Which of 8 films with (010) faces has an ionisation energy of 6.0 eV, within 0.2 eV? To answer this, the ionisation energy of one candidate after another is calculated with LDA in SIESTA 5.4.2. The geometries of the crystals come from an earlier relaxation with PBE.

The band gap of each candidate is already known from earlier calculations and is listed in the table below.

| candidate | crystal structure | film | band gap (eV) |
|---|---|---|---|
| Ba2Sn(010) | Pnma | 11.4 Å | 0.389 |
| SrMgF4(010) | Cmc2_1 | 14.7 Å | 6.087 |
| YTaO4(010) | P2/c | 5.5 Å | 4.559 |
| Ca4AsPI2(010) | C2/m | 8.7 Å | 1.473 |
| Li2TaNbO6(010) | Amm2 | 6.6 Å | 3.742 |
| K2TaAgS4(010) | Fddd | 16.9 Å | 1.735 |
| Li2AlGaO4(010) | C2/m | 5.8 Å | 3.092 |
| Y2O3(010) | Pbcn | 11.6 Å | 2.863 |

Among films with (010) faces, a larger band gap has mostly gone together with a higher ionisation energy in earlier results, and the search uses this as a guide.

The search starts with YTaO4(010). Its calculated ionisation energy is 7.8 eV.

To bring the value down toward the target, we move to a smaller band gap with Li2AlGaO4(010), whose band gap is 3.092 eV. Its result is 6.6 eV.

Joining the last two results with a straight line points to a band gap of about 2.359 eV. Among those still untried, Y2O3(010) (2.863 eV) is nearest, and its result is 5.5 eV.

What the results and the search rule suggest is a crystal with a band gap from 2.863 eV to 3.092 eV. No candidate that has not yet been tried lies in that interval. The search is therefore closed after three runs without a match, and the closest value reached was that of Y2O3(010), at 5.5 eV.